Among 13 crystals of three elements, which one has a density of 5.7 g/cm³ to within 0.3 g/cm³? I find out by calculating candidates one by one with r2SCAN, in VASP.

Known beforehand is the mean atomic mass of each candidate. It is listed here.

```
candidate  structure  mean atomic mass (u)
NaMgF3          Pnma                 20.86
TaMo3N4         R-3m                 65.60
WMoO6             Pc                 46.97
AgPd2Sn       P4/mmm                109.86
HfTaSi          Ima2                129.17
Si3Ge4Sn3        R3m                 73.09
AgPO3            R-3                 37.37
W2MoC3         P-6m2                 83.28
MgSnS2          Pmm2                 51.78
Ti3NbN4        Pm-3m                 36.57
Al2CuAg          R3m                 56.34
Cd2AsBr        P-6m2                 94.91
YHfNi4         F-43m                 83.69
```

Earlier results for crystals of three elements show that those with a higher mean atomic mass mostly have a higher density, and I use this to guide the choice.

Beginning with Cd2AsBr, I get 6.2 g/cm³. Since the result lies above the target, I choose a candidate with a lower mean atomic mass. It is YHfNi4 (83.69 u), and the result is 9.8 g/cm³. With YHfNi4 the value moved the wrong way, which shows that mean atomic mass is not the only factor. I carry on. To bring the value down I take WMoO6, whose mean atomic mass of 46.97 u is lower. It yields 5.8 g/cm³. This crystal fits 5.7 g/cm³, and it ends the search after three runs.